This record addresses the following question: at which biaxial strain in the (001) plane does the minimum optical phonon frequency of Al2CoO4 (spinel) reach 177.5 cm⁻¹, within 0.8 cm⁻¹? The answer is determined by calculations with PBEsol in the unnamed code. The search is restricted to the computed settings, namely 0, +1.2, +2.4 and +3.6 %.

At +1.2 %, the initial calculation yields 183.1 cm⁻¹. The result lies above the target. To establish the direction, a second calculation is performed at +2.4 %, which yields 177.8 cm⁻¹. With this result the target of 177.5 cm⁻¹ is met within the tolerance, and the search ends.